We have 11 crystals that contain lead, and we want to find one with a volume per atom of 23.66 Å³, within 0.40 Å³. The volume per atom is calculated with PBE in the unnamed plane-wave code, one candidate at a time. For each candidate, the mean atomic mass is already available. The table below lists it.

| candidate | mean atomic mass (u) |
|---|---|
| YScPb (I4/mmm) | 114 |
| NbSnPb2O6 (Pmm2) | 72 |
| Tl2FePb2O6 (I4/mmm) | 89 |
| ZrTiPb2O6 (Fm-3m) | 65 |
| SrRu2PbO6 (P4mm) | 59 |
| CdPbS2 (R-3m) | 96 |
| Ba2TiPbO6 (Amm2) | 63 |
| Ca3PbF8 (P4/mmm) | 40 |
| CdCuPb2O4 (P4/mmm) | 82 |
| ZrSn2Pb3O9 (P-3m1) | 73 |
| Si4Ge5Pb2C (P3m1) | 75 |

Among crystals that contain lead, a higher mean atomic mass mostly goes together with a larger volume per atom, as earlier results show. This gives us a useful hint for choosing the next candidate. To begin, we calculate Ca3PbF8 and obtain a volume per atom of 14.93 Å³. Too low. So the next pick has a higher mean atomic mass. Si4Ge5Pb2C, with 75 u, gives 22.95 Å³. From a straight line through the two most recent results, we aim for a mean atomic mass of about 78 u. The nearest candidate left is CdCuPb2O4, at 82 u, and the calculation gives 17.20 Å³. With CdCuPb2O4, the value went the wrong way, even though the rule of thumb suggested otherwise. This shows that the mean atomic mass alone does not decide the result. The search goes on. Since the value is too low, a crystal with a higher mean atomic mass is chosen next. This is CdPbS2, with 96 u, and it gives 23.76 Å³. This falls within the tolerance, so the search is complete after four runs, and this crystal is our answer.